This exercise finds the pressure giving YNi2Si2 (I4/mmm) a mean nearest-neighbour distance of 2.392 Å, within 0.002 Å. All runs are PBEsol calculations in VASP 6.6.1. Only the settings 0, 2, 4, 6 and 8 GPa are available for runs.

A first run at 0 GPa returns 2.428 Å.

So far the result is too high. We know that pressure usually brings the atoms closer together. This points to 2 GPa as the next setting, which gives 2.419 Å.

The last two runs define a line that meets the target near 8.0 GPa. Running at 8 GPa, the nearest setting, gives 2.392 Å.

This meets the target of 2.392 Å within the tolerance, and the search stops.